Which share of Te replaced by S gives Cd4Te3Se (Amm2) a Poisson's ratio of 0.365, to a tolerance of 0.001? Runs with PBEsol in VASP settle the question. The available runs are limited to the settings 0, 33.3, 66.7 and 100 %.

The search begins at 66.7 %, which gives 0.367. This is too high, and a single run cannot show which way to move, so a second run is made at 100 %. It gives 0.369. Linear estimation from the last two runs suggests 33 %. Taking the nearest available setting, 33.3 %, one obtains 0.365. The result meets the target within the tolerance, and the search stops here, after three runs.